Aim: the share of Sb replaced by Bi that brings the density of states near the Fermi level of V3Sb2 (R-3m) to 0.920 states/eV per atom, within 0.004 states/eV per atom. Method: optB86b-vdW in VASP. The crystal structures were relaxed beforehand with r2SCAN. I can run the calculations only at the following settings: 0, 25, 50, 75 and 100 %.

I begin with a run at 75 % and obtain 0.928 states/eV per atom. The value is above the target, and one run does not show the direction. A second run at 50 % gives 0.918 states/eV per atom. This is within the tolerance, so I stop here. An interpolation between the runs puts exactly 0.920 states/eV per atom at roughly 55.0 %.